## Searching crystals of space group R-3c for a target minimum direct gap

To identify which of 8 crystals of space group R-3c has a minimum direct gap of 1.374 eV within 0.070 eV, we calculate the candidates one at a time with AM05 in Quantum ESPRESSO. The structures come from a prior relaxation with PBEsol. The following table gives the mean atomic mass of each candidate, available before the search.

```
candidate  mean atomic mass (u)
TiHgO3                    59.29
CdCO3                     34.48
CaCO3                     20.02
Sc2O3                     27.58
ZnCO3                     25.08
MgCO3                     16.86
YAlO3                     32.78
Al2O3                     20.39
```

For crystals of space group R-3c, earlier results link a higher mean atomic mass to a smaller minimum direct gap in most cases, which directs the search.

For YAlO3, the first candidate, we obtain a minimum direct gap of 5.107 eV. Since the result is too high, the next candidate has a higher mean atomic mass. For TiHgO3 (59.29 u), we obtain 1.388 eV. With this result, the search finds the crystal that matches the target of 1.374 eV.